# Which of the crystals that contain cadmium reaches the wanted band gap

The aim is to find, among 11 crystals that contain cadmium, one with a band gap of 1.670 eV, within 0.070 eV. Candidates are calculated one after another with PBEsol in GPAW.

Known values of the mean nearest-neighbour distance, from earlier calculations, are listed for each candidate below.

```
candidate     structure  mean nearest-neighbour distance (Å)
Mg3CdO4            Amm2                               1.9919
MgZn3Cd4Te8       I-4m2                               2.6850
CdO2               Pa-3                               1.7532
CaCd2As2          P-3m1                               2.7566
Cd4SeS3           P-43m                               2.5366
CdCu2SnTeSe3       Amm2                               2.4739
ZnCd2Br4F2       I4/mmm                               2.3183
CaCdSn2            Amm2                               3.0065
CdFeTeO            Pmmm                               2.5445
SrCaCdPt2          Imm2                               2.8473
RbYCdAs2         Cmc2_1                               2.8801
```

For crystals that contain cadmium, earlier results show that the band gap is mostly smaller where the mean nearest-neighbour distance is larger. This helps in choosing which candidate to try. The first calculation, for CaCdSn2, gives 0.000 eV. The value lies below the target, so the next candidate needs a smaller mean nearest-neighbour distance. Mg3CdO4, with 1.9919 Å, gives 1.710 eV. The result meets the target value 1.670 eV. This crystal is the one sought, found after two runs.